Films that contain potassium with a specified ionisation energy

Among 16 films that contain potassium, a crystal is sought whose ionisation energy is 4.856 eV ± 0.200 eV. Candidates are calculated one by one with HSE06 in VASP. The geometries were taken from a prior relaxation with PBE. For each candidate, the band gap is available from earlier calculations. The values are these:

| candidate | crystal structure | film | band gap (eV) |
|---|---|---|---|
| K2SiF6(110) | – | 12 Å, F at the surface | 8.733 |
| K6BrCl5(110) | P2/m | 11.8 Å | 4.498 |
| KCl(110) | rock salt | 15.8 Å | 5.548 |
| K2IBr(110) | P4/mmm | 14.8 Å | 4.300 |
| K2PdAs2(100) | Cmcm | 13.2 Å | 1.062 |
| K3P(0001) | P6_3/mmc | 20.3 Å | 0.734 |
| Rb2KF3(001) | – | 8 Å, Rb at the surface | 6.073 |
| KNa2F3(001) | – | 8 Å, Na at the surface | 6.614 |
| K2HCl(11-20) | R-3m | 8.6 Å | 3.767 |
| K4BeAsP(11-20) | R3m | 5.7 Å | 0.929 |
| KScBr4(010) | Cmmm | 21.2 Å | 3.756 |
| KCdCl3(010) | Pnma | 8.1 Å | 5.070 |
| KYS2(11-20) | R-3m | 6.1 Å | 2.849 |
| K4NaCl5(100) | C2/m | 19.1 Å | 4.689 |
| K4ZnP2(11-20) | R-3m | 11.3 Å | 1.101 |
| KF(001) | – | 8 Å, K at the surface | 6.653 |

In earlier results for films that contain potassium, the ionisation energy mostly rises with the band gap: a larger band gap goes with a higher ionisation energy. The candidates are chosen accordingly.

Run 1: KScBr4(010), 7.587 eV. Too high. Next: K4BeAsP(11-20), with a smaller band gap (0.929 eV). Result: 2.207 eV. From a straight line through the two latest results, the band gap sought is about 2.321 eV, so KYS2(11-20), whose band gap of 2.849 eV is nearest among those remaining, is calculated next. It gives 4.885 eV. With this result the crystal matches the target of 4.856 eV within the tolerance, and the search stops.